Search for a specified density among crystals of space group P1 that contain arsenic

The task is to identify which of 11 crystals of space group P1 that contain arsenic has a density of 6.06 g/cm³, within 0.10 g/cm³. The density is calculated for one candidate at a time with r2SCAN in VASP. Known values of the mean atomic mass for the candidates are as follows.

| candidate | mean atomic mass (u) |
|---|---|
| AlGaAsN | 46.41 |
| AlIn3As2P2 | 72.90 |
| Zn2Sn2SbAsP2 | 78.35 |
| Zn2SnPbSb2As2 | 106.25 |
| ZnBePb2As4 | 98.56 |
| AlGa10InSb8As4 | 88.03 |
| Al2In4SbAs3P2 | 76.81 |
| Cd4Si3GeAs4P4 | 64.38 |
| Mg2AsP7 | 34.04 |
| Be2SiGeAsP3 | 35.82 |
| Be2SiSnSbAs3 | 63.92 |

Among crystals of space group P1 that contain arsenic, a higher mean atomic mass has in earlier results mostly gone with a higher density. The choice of candidates is guided accordingly.

For Be2SiGeAsP3, the first candidate, the calculated density is 3.38 g/cm³. With the result too low, a candidate with a higher mean atomic mass is selected, namely AlGa10InSb8As4 at 88.03 u. It yields 5.37 g/cm³. From a straight line through the previous two results, the target should lie at a mean atomic mass of about 106.13 u. The nearest remaining crystal, Zn2SnPbSb2As2 at 106.25 u, gives 6.07 g/cm³. This crystal meets the target of 6.06 g/cm³ within the tolerance and is the one sought.